### Ge3Sn (P3m1): finding the thickness of a hydrogen-capped film with (11-20) faces that gives the wanted band gap

At which thickness of a hydrogen-capped film with (11-20) faces does the band gap of Ge3Sn (P3m1) reach 0.83 eV, within 0.08 eV? I answered this with PBEsol calculations in the unnamed plane-wave code. Runs are possible at 4.2, 6.2, 8.3 and 10.4 Å and at no other settings.

I started at 8.3 Å, which gives 1.10 eV. Since the result is too high and I could not yet tell which way to move, I tried 4.2 Å: 2.48 eV. Moving that way made it worse, so I went to the other side, to 10.4 Å, and got 0.79 eV. The target of 0.83 eV is met within the tolerance, and the search stops.